The study seeks the biaxial strain in the (0001) plane at which Al2SbAs (R3m) has a volume per atom of 26.3 Å³, within 0.1 Å³. We run PBE in SIESTA to find it. Runs are available at -2.4, -1.6, -0.8 and 0 % and at no other setting.

Our first run uses 0 % and returns 27.2 Å³. The value so far is too high. Since stretching a crystal usually gives it more volume, the search moves to -1.6 %, which gives 26.5 Å³. The linear estimate from the last two runs points to about -2.06 %, so we run at -2.4 %, the closest available setting. It yields 26.2 Å³. This falls inside the tolerance, and no further run is needed.